## Locating the share of Zn replaced by Y at which ZnO (rock salt) reached the desired maximum gap near the Fermi level

We sought the share of Zn replaced by Y at which ZnO (rock salt) had a maximum gap near the Fermi level of 1.07 eV, within 0.01 eV, and answered the question with LDA in SIESTA. Relaxation of the crystal structures had been carried out earlier, with r2SCAN. Calculations could be performed at 0, 3.7, 6.25 and 12.5 %, and at these settings alone.

The value obtained in the first run, at 0 %, was 1.09 eV. The first run used the extreme setting at one end of the available range, and its value was already too high. Only settings on one side of it could therefore bring the value down, and the next run used 3.7 %, which gave 1.07 eV. Since the value was within the tolerance, the search concluded, having required two runs in all.